## Finding the pressure that gives Ru (hcp) a chosen lattice parameter c

For Ru (hcp), the lattice parameter c depends on the pressure. The search seeks a lattice parameter c of 4.2706 Å, within 0.0020 Å. The calculations use ABINIT with PBE. The possible settings are 0, 2.5, 5 and 10 GPa. Values between them were not calculated.

A first calculation at 0 GPa yields 4.2910 Å.

The result so far was too high. Since pressure usually shortens the lattice parameters, the next run used 5 GPa. It gave 4.2702 Å.

This is within the tolerance, and the search ended.